Which of 9 crystals of four elements has a mean nearest-neighbour distance of 2.443 Å, within 0.020 Å? To find out, the mean nearest-neighbour distance was calculated for one candidate after another with PET-OMat-S in UPET 0.3.1. The table below gives the mean atomic mass of every candidate, which was known beforehand.

<table>
<tr><th>candidate</th><th>mean atomic mass (u)</th></tr>
<tr><td>Pd2Ir2Si3Ge (Pm)</td><td>94.3</td></tr>
<tr><td>Ga4Si2SeS (I-4)</td><td>55.8</td></tr>
<tr><td>Zr2Ti3MoN6 (Cm)</td><td>42.2</td></tr>
<tr><td>LaScAl2O6 (P4/mmm)</td><td>33.4</td></tr>
<tr><td>ZrNb5CN5 (P3m1)</td><td>53.2</td></tr>
<tr><td>AlTlAsP (R3m)</td><td>84.3</td></tr>
<tr><td>CuAuPdSn (Pmm2)</td><td>121.4</td></tr>
<tr><td>LuCrFeO4 (R3m)</td><td>49.5</td></tr>
<tr><td>Al4Ga4SbN7 (Cm)</td><td>37.9</td></tr>
</table>

Earlier results for crystals of four elements show that those with a higher mean atomic mass mostly have a larger mean nearest-neighbour distance, and this was used to guide the choice of candidates.

I began with AlTlAsP, which gives 2.516 Å.

As this is too high, a crystal with a lower mean atomic mass was needed, and Ga4Si2SeS, at 55.8 u, gives 2.434 Å.

This is close enough to 2.443 Å to meet the tolerance, so this crystal is the one that was wanted.